Among 14 crystals that contain chlorine, we look for one with a density within 0.1 g/cm³ of 4.6 g/cm³. Calculations with PBEsol+D3 in SIESTA 5.4.2 are run for one candidate at a time. The following table gives the known mean atomic mass for each candidate.

| candidate | structure | mean atomic mass (u) |
|---|---|---|
| KCl | rock salt | 37 |
| RbCl | rock salt | 60 |
| Cs3BrCl2 | P-3m1 | 92 |
| BaClF | P4/nmm | 64 |
| Cd2PCl | P3m1 | 73 |
| Rb4ClF3 | Pm-3m | 54 |
| MgB2Cl8 | P-3m1 | 30 |
| Na3BrCl2 | P-3m1 | 37 |
| Rb3BrCl2 | P-3m1 | 68 |
| MgZnCl4 | P2/m | 39 |
| NaClO3 | P2_1/m | 21 |
| Rb2ClF | P4/mmm | 56 |
| MgCdCl4 | P2/m | 46 |
| BaSrCl4 | P4/mmm | 61 |

Earlier results for crystals that contain chlorine show that those with a higher mean atomic mass mostly have a higher density. This guides the choice.

Our first choice is Rb4ClF3, and its density is 3.5 g/cm³.

Too low. A higher mean atomic mass should help, so the next candidate is Cd2PCl, with a mean atomic mass of 73 u. It gives 4.6 g/cm³.

So Cd2PCl is the crystal we were looking for. Its value of 4.6 g/cm³ meets the target after two runs.